Using BLYP in VASP, the minimum direct gap is calculated for one candidate after another, in order to find which of 8 crystals of space group P4/mmm reaches 2.215 eV within 0.070 eV. Earlier calculations give the following values of volume per atom for the candidates.

```
candidate  volume per atom (Å³)
BaSrZr2O6                 15.27
Ba2TiSnO6                 14.39
SrCaZr2O6                 14.73
Sr2TiSnO6                 13.46
TiGe2SnO6                 12.95
Sc3AlN4                   11.18
TiSnPb2O6                 13.73
SrZr2PbO6                 15.02
```

Since earlier results for crystals of space group P4/mmm show that a larger volume per atom mostly accompanies a larger minimum direct gap, this relation serves as a guide in choosing among the candidates. For TiSnPb2O6, the first candidate, the calculation gives 2.095 eV. As the value falls short of the target, the next candidate should have a larger volume per atom. This is SrCaZr2O6, at 14.73 Å³, which gives 3.662 eV. The value is too high. Taking Ba2TiSnO6 next, whose volume per atom is 14.39 Å³ and thus smaller, gives 2.255 eV. The search is thus complete: this crystal meets the requirement within the tolerance.